Looking among films with (001) faces that contain oxygen for a set electron affinity

An electron affinity of 2.34 eV, to within 0.20 eV, is wanted from among 16 films with (001) faces that contain oxygen. The electron affinity is worked out in Quantum ESPRESSO 7.5 with PBEsol, one crystal at a time.

Values of band gap for the candidates come from earlier calculations and are given below.

```
candidate,crystal structure,film,band gap (eV)
Ti5Se2O8(001),–,"12 Å, Se at the surface",0.45
BiPO4(001),Cmcm,10.8 Å,3.85
PbSO3(001),Pnma,6.8 Å,3.44
Al4SiO8(001),C2/m,7.4 Å,2.44
TiO2(001),I4_1/amd,14.3 Å,1.41
Ca3Mo3S4O8(001),–,"8 Å, S at the surface",1.66
SiO2(001),P4_12_12,10.6 Å,3.72
BeO(001),P4_2/mnm,8.1 Å,5.46
NaClO3(001),P2_1/m,18.7 Å,5.00
LiInSi2O6(001),C2/c,7.6 Å,1.60
AgReO4(001),I4_1/a,5.7 Å,1.95
ScAlO3(001),Pnma,7.4 Å,3.73
Al2O3(001),C2/m,5.5 Å,3.04
Al2Si2O7(001),–,"9 Å, Al at the surface",4.76
Ti3Se2O4(001),–,"7 Å, Se at the surface",0.62
SiGeN2O(001),P2_1,19.3 Å,2.80
```

Earlier results for films with (001) faces that contain oxygen show that those with a larger band gap mostly have a smaller electron affinity. This guides the choice here, though the rule is drawn from films with (001) faces that contain oxygen only.

For BiPO4(001), the first candidate, the electron affinity is 3.44 eV. Above the target, so the search moves to a larger band gap. NaClO3(001), with 5.00 eV, gives 1.74 eV. Joining the last two points with a straight line gives a band gap near 4.59 eV. Al2Si2O7(001), with 4.76 eV, is nearest among the rest and gives 2.21 eV. The crystal matches the target of 2.34 eV, so no further crystals need checking.